Searching films that contain vanadium for a wanted density of states near the Fermi level

Among 12 films that contain vanadium, we look for one that reaches a density of states near the Fermi level of 0.29 states/eV per atom, within 0.02 states/eV per atom, calculating each candidate with PBEsol in the unnamed plane-wave code. Earlier calculations give the mean nearest-neighbour distance of each candidate, as the following table lists.

```
candidate        crystal structure                    film  mean nearest-neighbour distance (Å)
TiVSi4(010)                   Amm2                   6.9 Å                               2.4403
V2AlC(10-10)              P6_3/mmc                   7.5 Å                               2.1410
TiVB4(10-11)                     –  8 Å, Ti at the surface                               1.8788
VMoN2(11-20)                 P-6m2                   4.2 Å                               1.9892
ZrTiVN3(11-20)                P3m1                   9.1 Å                               2.0100
VMn2CrAs4(010)                   –  12 Å, V at the surface                               2.3518
V2AlFe3(110)                P4/mmm                   8.0 Å                               2.3473
V5S2O8(100)                      –  11 Å, S at the surface                               1.8953
Li4VMnO4F2(100)                  –  9 Å, Mn at the surface                               1.9120
TiVC2(110)                  P4/mmm                   6.3 Å                               2.0479
Sr2VO4(001)                 I4/mmm                  12.6 Å                               2.0960
VWN2(100)                     Imm2                   8.4 Å                               2.0419
```

Earlier results for films that contain vanadium show that those with a larger mean nearest-neighbour distance mostly have a higher density of states near the Fermi level, and this guides the choice of the next candidate.

For V2AlC(10-10), the first candidate, the calculated density of states near the Fermi level is 0.89 states/eV per atom.

A smaller mean nearest-neighbour distance should bring the value down, so we try TiVB4(10-11) (1.8788 Å) and find 0.30 states/eV per atom.

This value meets the target of 0.29 states/eV per atom, so the search has found its crystal.